## Screening of crystals that contain potassium by mean nearest-neighbour distance

Which of 10 crystals that contain potassium has a mean nearest-neighbour distance of 2.8590 Å, within 0.0300 Å? The mean nearest-neighbour distance is calculated for one candidate at a time, with MACE-MPA-0 in MACE 0.3.16.

The candidates are listed below together with their known mean atomic mass.

| candidate | structure | mean atomic mass (u) |
|---|---|---|
| RbKInCuCl6 | F-43m | 51.6 |
| KTiSn2O6 | Amm2 | 42.0 |
| KCu4Se3 | P4/mmm | 66.3 |
| KYSn2O6 | I-42m | 46.1 |
| K3PCl6 | Fm-3m | 36.1 |
| RbKLa2Te4 | C2/m | 114.1 |
| K4VSbO6 | P3 | 35.4 |
| KInS2 | R-3m | 54.5 |
| K2SeBr6 | Fm-3m | 70.7 |
| KBaNbSnO6 | F-43m | 48.4 |

A trend known from earlier results for crystals that contain potassium was used: a higher mean atomic mass mostly goes with a larger mean nearest-neighbour distance. The first candidate is K4VSbO6, and its mean nearest-neighbour distance comes out as 2.1464 Å. Since the value is too low, a candidate with a higher mean atomic mass is chosen. K2SeBr6 (70.7 u) gives 2.8713 Å. The target 2.8590 Å is thereby met, so this crystal was taken as the one looked for.